### Searching crystals of three elements for a given minimum optical phonon frequency

The search covers 11 crystals of three elements. Goal: a minimum optical phonon frequency of 43.5 cm⁻¹, within 6.0 cm⁻¹. Each candidate is run separately with PBEsol in SIESTA. Below, the bulk modulus of each candidate, taken from earlier calculations.

<table>
<tr><th>candidate</th><th>structure</th><th>bulk modulus (GPa)</th></tr>
<tr><td>VCoSi</td><td>half-Heusler</td><td>214.49</td></tr>
<tr><td>NiAg5Sn2</td><td>Pmm2</td><td>112.10</td></tr>
<tr><td>Ca2PBr</td><td>R-3m</td><td>37.87</td></tr>
<tr><td>LaZnSi</td><td>P6_3/mmc</td><td>87.44</td></tr>
<tr><td>ZnAgSb</td><td>half-Heusler</td><td>78.29</td></tr>
<tr><td>ZnCdO2</td><td>P3m1</td><td>128.05</td></tr>
<tr><td>GaInP2</td><td>P3m1</td><td>70.32</td></tr>
<tr><td>Na2PdAs2</td><td>Cmcm</td><td>29.18</td></tr>
<tr><td>Hg2SeS</td><td>P3m1</td><td>57.31</td></tr>
<tr><td>YAlN2</td><td>R-3m</td><td>197.37</td></tr>
<tr><td>TaNbN2</td><td>Imm2</td><td>350.84</td></tr>
</table>

Earlier results for crystals of three elements show that a higher bulk modulus mostly goes with a higher minimum optical phonon frequency. This guides the choice.

ZnAgSb comes first, with a minimum optical phonon frequency of 107.5 cm⁻¹. The last result is above the target, so the search moves to a lower bulk modulus. Na2PdAs2, with 29.18 GPa, gives 39.0 cm⁻¹. Done in two runs: this crystal is the one that was looked for.